Among 9 crystals that contain arsenic, which one has a transverse speed of sound equal to 4.2 km/s, to within 0.1 km/s? We answer this by calculating the transverse speed of sound of candidates in turn, using PET-OMat-S in UPET.

We start from the following table, which gives the known mean atomic mass of each candidate.

```
candidate     structure  mean atomic mass (u)
Al2In3Sb3As2       Imm2                  91.4
K4NiPdAs4          C2/m                  62.1
LiMnAs           P4/nmm                  45.6
Al5AsP3N           Imm2                  31.7
Ga2InSbAs2         P3m1                  87.6
Al5Sb2As2P          R3m                  55.9
BaCaLi2As2        P-3m1                  56.9
Nb4AsP3            Pmm2                  67.4
Mn4SbAs3          P-6m2                  70.8
```

We are guided by earlier results for crystals that contain arsenic: within this group, a higher mean atomic mass mostly goes with a lower transverse speed of sound. We begin with LiMnAs, and its transverse speed of sound is found to be 2.6 km/s. The target has not been reached, and so the next choice is Al5AsP3N, with a lower mean atomic mass (31.7 u). This gives 4.2 km/s. This is the crystal we were looking for, so the search ends here.